**Finding a crystal with a chosen surface energy among films with (11-20) faces**

Among 11 films with (11-20) faces, we look for a surface energy of 1.3 J/m², within 0.1 J/m². The surface energy of each candidate is calculated in turn, with PBE in VASP.

Earlier calculations provide the mean nearest-neighbour distance for all candidates, listed here.

```
candidate          crystal structure   film  mean nearest-neighbour distance (Å)
CaClF(11-20)                P6_3/mmc  5.9 Å                               2.3808
Li2TaSbO6(11-20)                 R-3  7.8 Å                               1.9290
SiC3(11-20)                      R3m  4.3 Å                               1.5598
Al4AsP3(11-20)                   R3m  9.8 Å                               2.3684
CdPt2Sn(11-20)                 P-6m2  8.3 Å                               2.7087
In5Sb2As2P(11-20)                R3m  4.5 Å                               2.6555
MgZnO2(11-20)                    R3m  6.5 Å                               1.9221
GaBPN(11-20)                     R3m  8.0 Å                               1.7259
AlInCu2O4(11-20)               P-3m1  7.8 Å                               1.8937
Ge4SnTe4S(11-20)                 R3m  4.2 Å                               2.7133
MgZnCdO3(11-20)                 P3m1  8.4 Å                               1.9814
```

The search is guided by a trend seen in earlier results for films with (11-20) faces, where a larger mean nearest-neighbour distance mostly goes with a lower surface energy.

We start with CdPt2Sn(11-20). Its surface energy is 0.9 J/m².

To bring the result up, we pick a crystal with a smaller mean nearest-neighbour distance, namely Al4AsP3(11-20) at 2.3684 Å. The calculation gives 0.8 J/m².

Here the rule of thumb fails: Al4AsP3(11-20) takes us further from the target. The mean nearest-neighbour distance alone does not decide the result, but we continue. We fell short, so next comes AlInCu2O4(11-20), whose mean nearest-neighbour distance of 1.8937 Å is smaller. Its result is 0.7 J/m².

This is a reminder that mean nearest-neighbour distance is only a guide. The result for AlInCu2O4(11-20) went the wrong way, and the search goes on. Since we are below the target, we move to a smaller mean nearest-neighbour distance. The candidate is SiC3(11-20) (1.5598 Å), and it gives 1.6 J/m².

Fitting a straight line through the last two points, we aim for a mean nearest-neighbour distance of about 1.6711 Å. That leads us to GaBPN(11-20) (1.7259 Å), which gives 1.2 J/m².

This crystal meets the target of 1.3 J/m² within the tolerance, so it is the one we were looking for. The search took five runs.